### Finding a crystal with a set band gap among crystals that contain strontium

Here the question was which of 12 crystals that contain strontium reaches a band gap of 2.15 eV, to within 0.09 eV. The candidates were done one after another with PBEsol in GPAW.

From earlier calculations, the volume per atom of each candidate is already known:

| candidate | structure | volume per atom (Å³) |
|---|---|---|
| BaSrPb4 | P2/m | 35.1 |
| Sr2TiMnO6 | P4/mmm | 11.4 |
| Sr2LaNbO6 | I4/m | 14.9 |
| Ba2SrCaLi4Bi4 | C2/m | 29.4 |
| BaSrTi2O6 | P4/mmm | 12.2 |
| SrHfAl2O6 | P4/mmm | 10.0 |
| Sr2HgBi2 | Ibam | 34.8 |
| BaSr2Ti3O9 | P4/mmm | 12.1 |
| SrLi3GaTe4 | P-43m | 30.8 |
| Sr2HfTiO6 | P4/mbm | 12.7 |
| BaSrRuO4 | I4mm | 14.1 |
| Sr3Li | Fm-3m | 45.5 |

Among crystals that contain strontium, a larger volume per atom has mostly gone with a smaller band gap in earlier results. I used that to guide the choice.

For the first run I took BaSrPb4, and the result is 0.00 eV.

Since the value falls short, the next candidate is Sr2TiMnO6, whose volume per atom of 11.4 Å³ is smaller. The result is 0.00 eV.

Too low, so the next choice is a crystal whose volume per atom is smaller. That is SrHfAl2O6, at 10.0 Å³, and it comes out at 2.13 eV.

This is close enough to the target of 2.15 eV, so the search ends here, after three runs.